**Exercise: screening crystals that contain niobium for a target elastic constant C33**

We are given 12 crystals that contain niobium. We look for one whose elastic constant C33 equals 197 GPa to within 10 GPa. Each candidate is calculated separately with PET-OMat-S in UPET.

Earlier calculations provide one number per candidate, the mean nearest-neighbour distance. The table shows them.

| candidate | structure | mean nearest-neighbour distance (Å) |
|---|---|---|
| TaNbC2 | R-3m | 2.2370 |
| Ta4NbC4 | I4/m | 2.1445 |
| NbGaCo2 | P4/mmm | 2.5413 |
| Hf2Ti2NbN5 | I4mm | 2.1774 |
| Ti2NbCN2 | P3m1 | 2.1439 |
| ScNbFe4 | P-6m2 | 2.5558 |
| TiNb2N3 | I4/mmm | 2.1320 |
| TiNbAl3Co3 | P-4m2 | 2.6442 |
| Ta2NbC3 | P-3m1 | 2.2302 |
| HfNbCN | I4_1md | 2.2352 |
| TiNbAl2Ni4 | P4/mmm | 2.5644 |
| NbSiC2 | R3m | 1.9694 |

Earlier results give us a guide for crystals that contain niobium. In them, the mean nearest-neighbour distance and the elastic constant C33 mostly move in opposite directions. So a larger mean nearest-neighbour distance points to a lower elastic constant C33.

First we take TiNbAl2Ni4. Its elastic constant C33 is 211 GPa. This is too high. So we choose a crystal with a larger mean nearest-neighbour distance: TiNbAl3Co3, with 2.6442 Å. It gives 201 GPa. The tolerance is met. We have found the crystal after two runs.